# Hf2NbVO8 (Cmm2): setting the volume per atom by strain along [100] under uniaxial stress

The task is to find the strain along [100] under uniaxial stress at which the volume per atom of Hf2NbVO8 (Cmm2) reaches 12.11 Å³, within 0.01 Å³. We answer this with PET-OMat-S calculations in UPET 0.3.1. Runs can only be done at the following settings: -3, -2, -1 and 0 %.

Our starting point is 0 %, with a result of 12.20 Å³.

It helps to remember that stretching a crystal usually gives it more volume. Our value is too high, so −2 % is the next setting on the right side, and it gives 12.04 Å³.

Fitting a straight line to the last two points gives about −1.1 %. The closest setting we can use is −1 %, with a result of 12.11 Å³.

This is within the tolerance of the target, so the search stops here.